A change in volume per atom of -1.32 %, within 0.08 %, is sought among 11 manganese-doped crystals that contain cadmium. The change in volume per atom of each candidate is obtained separately from a PBEsol calculation in VASP. Values of the distance to the site's neighbours from earlier calculations are available for all candidates and are shown below.

\begin{tabular}{lrrr}
\hline
candidate & crystal structure & defect & mean distance to neighbours (Å) \\
\hline
Cd2HgSeS2 & P3m1 & Mn-doped, cell of 24 atoms & 2.4277 \\
MgZn2CdO4 & Amm2 & Mn-doped, cell of 32 atoms & 2.0076 \\
CdS & rock salt & Mn-doped, cell of 32 atoms & 2.5903 \\
MgZn4CdO6 & Pmm2 & Mn-doped, cell of 24 atoms & 2.0038 \\
CdZnS2 & P3m1 & Mn-doped, cell of 32 atoms & 2.3942 \\
ScCd3 & P6\_3/mmc & Mn-doped, cell of 24 atoms & 3.0137 \\
Li6ZnCd & R-3m & Mn-doped, cell of 32 atoms & 2.9040 \\
CdSe & zinc blende & Mn-doped, cell of 32 atoms & 2.5027 \\
Cd2HgTe2Se & P3m1 & Mn-doped, cell of 24 atoms & 2.6237 \\
Cd5SeS4 & Cm & Mn-doped, cell of 30 atoms & 2.4307 \\
ZnCd2Te3 & I-4m2 & Mn-doped, cell of 30 atoms & 2.6942 \\
\hline
\end{tabular}

Within manganese-doped crystals that contain cadmium, previous results suggest that a larger distance to the site's neighbours usually comes with a smaller change in volume per atom, so the distance to the site's neighbours serves as a guide.

Starting with Mn-doped MgZn4CdO6, the calculation gives 0.58 %.

Since the result lies above the target, the next candidate should have a larger distance to the site's neighbours. The crystal Mn-doped ZnCd2Te3, with 2.6942 Å, gives 0.35 %.

The value is too high, which points to a larger distance to the site's neighbours. The next choice, Mn-doped ScCd3 at 3.0137 Å, yields -1.33 %.

This result lies within the tolerance, and the crystal is the one sought.